The lattice parameter a of MgF2 (rutile) depends on the pressure, and PBE+D3(BJ) runs in GPAW are used to find where it reaches 4.630 Å, within 0.006 Å. Only the settings 0, 2, 4 and 6 GPa are supported for runs.

Starting at 0 GPa, the run returns 4.644 Å.

The result is too high, and because pressure usually shortens the lattice parameters, the search moves to 2 GPa. This run gives 4.612 Å.

Between 0 GPa and 2 GPa the result passes the target of 4.630 Å, but both values stay outside the tolerance and no further setting is available. The best result is 4.644 Å, at 0 GPa. A straight line through the two results reaches the target at about 0.9 GPa.